The task is to find, among 15 crystals that contain phosphorus, one whose formation energy is -0.8150 eV/atom within 0.0300 eV/atom. The formation energy comes from PBE calculations in SIESTA 5.4.2, run for one candidate at a time. Here is the volume per atom of each candidate, taken from earlier calculations:

```
candidate            volume per atom (Å³)
Zn2InPO2 (I4/mmm)                    15.5
GaIn3P4 (R3m)                        25.3
InB3Sb2P2 (R3m)                      18.8
RuOsP4 (P2_1/c)                      15.0
BaNi2P2 (I4/mmm)                     18.6
Al3In3PN5 (P3m1)                     14.7
LiFe6P4 (P-6m2)                      11.6
Al4As3P (I-42m)                      23.1
Ga3SbAsP (P3m1)                      25.2
Al3P3N8 (P-6)                        11.1
Al2AsP (R3m)                         22.5
Ga4In4As5P3 (P3m1)                   26.0
Ga3AsP2 (P-4m2)                      22.2
Al5In3Bi2Sb4P2 (Cm)                  30.8
Ga5SbP4 (Imm2)                       22.9
```

Earlier results for crystals that contain phosphorus show that those with a larger volume per atom mostly have a higher formation energy. That guides the choice of the next candidate.

The search begins with Al3In3PN5, which gives -0.5090 eV/atom. To bring the value down, the next candidate has a smaller volume per atom: Al3P3N8 (11.1 Å³). The result is -0.8178 eV/atom. That result is within the tolerance of the target, so this is the crystal the search was after.